## The share of As replaced by P at which LiZnAs (half-Heusler) reaches a target bulk modulus

We look for the share of As replaced by P at which the bulk modulus of LiZnAs (half-Heusler) reaches 64 GPa within 1 GPa, and answer this with PBE calculations in the unnamed code. Only the settings 0, 25, 50, 75 and 100 % are open to calculation.

We start at 50 % and obtain 59 GPa. The result falls short of the target, but one run alone does not indicate the direction. A second run at 25 % gives 56 GPa.

The last two runs, joined by a straight line, point to about 92 %. At 100 %, the nearest available setting, the result is 64 GPa. The value falls within the tolerance, and the search concludes here.

For reference, the table below collects every run from the preceding paragraphs in chronological order.

```
share replaced (%),bulk modulus (GPa)
50,59
25,56
100,64
```